## The ionisation energy of films that contain gallium: looking for a target value

Out of 13 films that contain gallium, I looked for one with an ionisation energy of 5.829 eV, within 0.030 eV. Each candidate was calculated in turn using PBEsol in Quantum ESPRESSO 7.5. The band gap of each candidate is already known from earlier calculations and is listed in the table below.

| candidate | crystal structure | film | band gap (eV) |
|---|---|---|---|
| Li3AlGa2O6(010) | C2/m | 8.6 Å | 2.730 |
| Ga3AlN4(11-20) | P3m1 | 7.9 Å | 1.926 |
| GaAlAs2(11-20) | R3m | 6.0 Å | 0.170 |
| Al3Ga2As3P2(010) | Cm | 5.9 Å | 0.273 |
| Al2GaN3(010) | Imm2 | 18.7 Å | 2.378 |
| LaGaO3(11-20) | R-3c | 11.1 Å | 2.806 |
| AlGa2AsP2(100) | I-4m2 | 7.8 Å | 1.028 |
| Ga3As2N(11-20) | P3m1 | 3.7 Å | 2.082 |
| Al3Ga3Sb2As3P(010) | Cm | 18.4 Å | 0.642 |
| Al3Ga2InAs6(010) | Cm | 6.1 Å | 0.248 |
| GaBSb2(11-20) | R3m | 4.0 Å | 0.883 |
| AlGaIn4N6(010) | Cm | 15.3 Å | 0.663 |
| Ga3P2N(10-10) | – | 10 Å, N at the surface | 0.797 |

For films that contain gallium, earlier results suggest that a larger band gap usually goes with a higher ionisation energy. This trend helped to decide which candidate to try next.

First, AlGa2AsP2(100) was calculated, and the result is 5.292 eV. Since the result is too low, I moved to Al2GaN3(010), whose band gap is larger at 2.378 eV, and this gives 5.690 eV. The value is below the target, so the next candidate has a larger band gap. This is Li3AlGa2O6(010) (2.730 eV), which gives 5.831 eV. This is close enough to 5.829 eV to meet the tolerance, so this crystal is the one that was wanted.